# Matching a required maximum zone-centre phonon frequency without LO shift within a set of crystals of space group R3

Calculations with MACE-MPA-0 in MACE were run on one candidate at a time to find which of 12 crystals of space group R3 had a maximum zone-centre phonon frequency without LO shift of 666.6 cm⁻¹, within 10.0 cm⁻¹.

Values of mean nearest-neighbour distance for each candidate, taken from earlier calculations, were as follows.

```
candidate    mean nearest-neighbour distance (Å)
Ni4Si3Sn                                  2.3681
Ir3RuSi3Ge                                2.5067
MgSc2HfO6                                 2.0610
Ti2AlCuO6                                 1.9135
ZrSi5Ge2C4                                2.0020
Li2TaPO6                                  1.8119
Y3Sc2In3O12                               2.1454
YGaIn2O6                                  2.0852
MgZn5Se6                                  2.4982
Sc2AlGaO6                                 1.9535
LuScAl2O6                                 1.9492
AlGaBi2O6                                 2.0085
```

Among crystals of space group R3, a larger mean nearest-neighbour distance had mostly gone with a lower maximum zone-centre phonon frequency without LO shift in earlier results, and the choice was guided by this.

1. Starting with Y3Sc2In3O12, the result was 619.3 cm⁻¹.
2. Being too low, the value called for a crystal with a smaller mean nearest-neighbour distance. YGaIn2O6, at 2.0852 Å, was chosen and gave 590.7 cm⁻¹.
3. The result for YGaIn2O6 did not follow the rule of thumb and moved away from the target. Mean nearest-neighbour distance was evidently not all that mattered, and further candidates were calculated. To bring the value up toward the target, ZrSi5Ge2C4 was taken next for its smaller mean nearest-neighbour distance of 2.0020 Å. The result was 606.4 cm⁻¹.
4. The result was below the target, so the next candidate had a smaller mean nearest-neighbour distance. This was LuScAl2O6 (1.9492 Å), which gave 673.1 cm⁻¹.

This crystal was within the tolerance of the target, and the search ended after four runs.